Among 14 crystals of space group I-4m2, one with a volume per atom of 10.693 Å³ to within 0.800 Å³ is sought. Candidates are calculated one after another, using optB86b-vdW in VASP 6.6.1.

The table below gives the known mean atomic mass of every candidate.

| candidate | mean atomic mass (u) |
|---|---|
| Li2MgZrO4 | 24 |
| AlB2N3 | 15 |
| GaIn2Sb2P | 96 |
| Mg5Se3S2 | 42 |
| Zn5Se3S2 | 63 |
| GaPb | 138 |
| AlGa2N3 | 35 |
| TaAl2Ni | 73 |
| AlIn2N3 | 50 |
| MgScSe2I | 71 |
| GeBi2Te2Se2 | 129 |
| Hg5Se3S2 | 130 |
| In5As4P | 90 |
| Cd5Se3S2 | 86 |

Earlier results show that for crystals of space group I-4m2 the volume per atom is mostly larger when the mean atomic mass is higher. The choice of candidates follows this trend.

For the first candidate, In5As4P, the volume per atom comes out as 28.352 Å³. With the value too high, the next choice is AlB2N3, whose mean atomic mass of 15 u is lower. The calculation gives 7.356 Å³. The last two results, taken on a straight line, reach the target at a mean atomic mass of approximately 27 u. The candidate closest to this value is Li2MgZrO4 (24 u), for which the result is 9.932 Å³. This meets the target within the tolerance, and the crystal sought is thus identified.